Finding the biaxial strain in the (0001) plane that gives NbVC2 (P-6m2) a chosen maximum atomic spin moment

The biaxial strain in the (0001) plane is varied until the maximum atomic spin moment of NbVC2 (P-6m2), calculated with PBE in GPAW, lies within 0.007 μB of 0.496 μB. Calculations are available only at -4.5, -3, -1.5 and 0 %.

The first run, at -1.5 %, gives 0.481 μB. The value is too low. With one run the direction is unknown, so a second is made at 0 %, giving 0.515 μB. The target of 0.496 μB falls between the results for the adjacent settings -1.5 % and 0 %, and neither is within the tolerance. Interpolation gives about -0.8 %. Of the settings available, -1.5 % is closest, with 0.481 μB.